Reaching a set birefringence in Cs4SnS4 (P-43m) by adjusting the biaxial strain in the (001) plane

This section searches for the biaxial strain in the (001) plane at which Cs4SnS4 (P-43m) has a birefringence of 0.030, within 0.002. The runs use PBEsol in VASP. At present, the runs are limited to 0, +1.2, +2.4 and +3.6 %.

The first run, at 0 %, gives 0.000.
With the first run at an extreme setting and a result below the target, there is no room to go further out. The search continues with +1.2 % and obtains 0.015.
Following a straight line through the last two points, the target should be reached near +2.4 %. At +2.4 %, the closest available setting, the result is 0.029.
This is within the tolerance, so the search ends here.